### Locating the share of Mn replaced by Ti that yields the required density in Ca2Mn3O8 (C2/m)

To find the share of Mn replaced by Ti giving Ca2Mn3O8 (C2/m) a density of 4.193 g/cm³ (tolerance 0.030 g/cm³), a series of PBEsol calculations was carried out in the unnamed plane-wave code. Runs can be carried out at 0, 33.3, 66.7 and 100 %, and nowhere in between.

The initial calculation, at 100 %, returns 3.704 g/cm³. A value below the target from the first run, taken at an end of the range, leaves only one direction open. Next in that direction is 66.7 %, with a result of 3.883 g/cm³. The last two runs, joined by a straight line, reach the target at approximately 9 %. The next run is therefore at 0 %, which gives 4.210 g/cm³. That is close enough to the target of 4.193 g/cm³, and the search stops after three runs.